Search over the strain along [1-100] under uniaxial stress for a desired uniaxial stress of Li13Sn5 (P-3m1)

The target is a uniaxial stress of -0.5 GPa for Li13Sn5 (P-3m1), to within 0.1 GPa. Runs with r2SCAN in the unnamed plane-wave code at different values of the strain along [1-100] under uniaxial stress are used to locate it. We were able to run the calculations at -1.6, -0.8, +0.8 and +1.6 %, and at no other settings.

A first calculation at +1.6 % gives a value of 0.9 GPa. With the value too high, the choice of the next setting follows from the fact that more stretching needs more tensile stress. Accordingly, -0.8 % is tried next, and it yields -0.5 GPa. This is within the tolerance of the target, so the search ends here.